Aim of this series: the biaxial strain in the (001) plane giving ZrTiPb2O6 (P4mm) a mean nearest-neighbour distance of 2.075 Å within 0.001 Å, found from runs with PET-OMAD-S+D3(BJ) in UPET 0.3.1. Settings available for the runs: -0.8, 0, +0.8 and +1.6 %. Nothing in between could be run.

Started at 0 %. Result: 2.062 Å.

Result too low. Because stretching a crystal usually moves its atoms apart, the search moved to +1.6 %, which returned 2.076 Å. The result lay within the tolerance, so the search stopped there.